I wanted the biaxial strain in the (0001) plane at which ZrMoN2 (P-6m2) has a Fermi velocity of 2.49 ×10⁵ m/s, to within 0.02 ×10⁵ m/s. To find it, I ran PBE in VASP. Runs are possible at -1.5, -0.75, 0, +0.75 and +1.5 % and at no other settings.

Starting at +0.75 %, I get 2.18 ×10⁵ m/s. The value is below the target. To see which direction raises it, I ran 0 % next and got 2.22 ×10⁵ m/s.

Not far enough yet, so the next run is further along at -1.5 %, which gives 2.50 ×10⁵ m/s. That is within the tolerance, so the search ends here.